The question is which of 8 crystals with the antifluorite structure has a maximum zone-centre phonon frequency without LO shift of 183.86 cm⁻¹, within 6.00 cm⁻¹. The maximum zone-centre phonon frequency without LO shift is calculated with PET-OMAD-S in UPET, one candidate after the other.

Earlier calculations provide the bulk modulus for all candidates, as listed here.

```
candidate,bulk modulus (GPa)
Al2Pt,133.09
Al2Cu,98.98
Ca2Si,41.87
Be2C,194.62
Ga2Pt,123.92
Ca2Ge,32.53
Ir2P,290.26
In2Pt,98.58
```

For crystals with the antifluorite structure, earlier results link the two properties. Those with a higher bulk modulus mostly have a higher maximum zone-centre phonon frequency without LO shift. The next candidate is chosen on this basis.

The first candidate is Be2C. Its maximum zone-centre phonon frequency without LO shift comes out as 687.88 cm⁻¹. This is too high. So a crystal with a lower bulk modulus is next: Ca2Ge, with 32.53 GPa. It gives 181.66 cm⁻¹. Ca2Ge gives 181.66 cm⁻¹ and meets the target. It took two runs in all.